This record follows a search for the biaxial strain in the (001) plane that brings the minimum direct gap of Ge4TeSe2S (Pm) to 0.69 eV, within 0.01 eV. All runs used rev-vdW-DF2 in Quantum ESPRESSO 7.5. Results can be looked up for the settings -1, 0, +1 and +2 %, but not for any intermediate setting.

Starting at 0 %, we obtain 0.75 eV. This value is too high. With only one run we cannot tell in which direction to move, so we try +1 % next and get 0.78 eV. The value moved in the wrong direction. A run on the other side, at −1 %, gives 0.69 eV. With this result the target of 0.69 eV is met, and the search ends.